At which pressure does the lattice parameter c of Ta3NbSi4 (Pmmm) reach 9.1653 Å, within 0.0200 Å? We answer this with PBEsol calculations in VASP. Settings available for runs: 0, 5, 10 and 20 GPa. Intermediate values are not covered.

A first run at 10 GPa yields 9.1044 Å.

Pressure usually shortens the lattice parameters. With the value so far too low, the search continues at 5 GPa, which yields 9.2182 Å. Between 5 GPa and 10 GPa there is no further setting, and the target 9.1653 Å lies between their results. Neither is within the tolerance. The closest result is 9.2182 Å, from 5 GPa. Interpolating linearly, the target would be met at about 7.3 GPa.